This section seeks the pressure for which In2O3 (corundum) attains a density of 7.13 g/cm³, allowing a deviation of 0.02 g/cm³. The density is calculated with PBEsol using the unnamed plane-wave code. Runs were possible at -2, -1, 0, 0.3, 5 and 7.5 GPa only, and the discussion below is confined to these settings.

Beginning at 0 GPa, the first run returns 7.23 g/cm³. At -1 GPa, the calculation gives 7.19 g/cm³. This setting was selected because the preceding value was too high and because pressure raises the density. The straight line defined by the last two results crosses the target at roughly -2.50 GPa. The run at -2 GPa, the nearest setting, gives 7.14 g/cm³. This is sufficiently close to the target value of 7.13 g/cm³, and the search ends here.